The question is which share of Cd replaced by Zn gives CdSeO3 (Pnma) a lattice parameter c of 5.1496 Å, allowing a deviation of 0.0100 Å. I answer it with Quantum ESPRESSO, at the PBEsol level. Only the settings 0, 25, 50, 75 and 100 % are open to calculation.

A first calculation at 25 % yields 5.2196 Å. This lies too high, but from one point I cannot tell which way the setting should move. A second run at 75 % gives 5.0845 Å. From the last two runs, a straight line points to about 51 %. At 50 %, the nearest available setting, the result is 5.1525 Å. This meets the target of 5.1496 Å within the tolerance, so no further run is needed.

For reference, here are all the runs described so far, in the order they were made.

```json
[
  {"share replaced (%)": 25, "c (Å)": 5.2196},
  {"share replaced (%)": 75, "c (Å)": 5.0845},
  {"share replaced (%)": 50, "c (Å)": 5.1525}
]
```